### YSc2AlN4 (C2/m): strain normal to the plane against biaxial strain in the (100) plane

Question: at which biaxial strain in the (100) plane does the strain normal to the plane of YSc2AlN4 (C2/m) reach -0.768 %, within 0.090 %? We answer this with PBE calculations in VASP. The list of possible settings is fixed: -2, -1, +1 and +2 %. Runs at other settings are not possible.

At +2 %, the first calculation gives -0.934 %. The search stands at a value that is too low. It is known that a crystal that is stretched in a plane usually gets thinner across it. Following that, the next setting is -1 %. It gives 0.467 %. The results at -1 % and +2 % bracket the target. We try +1 %, which lies in between. The result is -0.467 %. The search ends without a match. The target, -0.768 %, falls between the results for the neighbouring settings +1 % and +2 %. Both miss it by more than the tolerance. +2 % comes closest, at -0.934 %. Interpolating linearly gives about +1.6 %.